**Adjusting the volume per atom to give Sr (Pm-3m) a chosen pressure**

The aim is a pressure of 0.5 GPa for Sr (Pm-3m), within 0.1 GPa, by changing the volume per atom. Each setting was calculated with RPBE, using VASP. One thing to be aware of is that the setting cannot be varied freely. Runs are possible at 54.952, 57.45, 59.948, 62.446, 64.943, 67.441 and 69.939 Å³ and at no other values.

A first run at 64.943 Å³ gives −0.2 GPa. The current result is too low, and a smaller volume means a higher pressure. Putting those two together, the next setting to try was 57.45 Å³. It gave 0.6 GPa. Since this is within the tolerance, the search is finished, with two runs in total.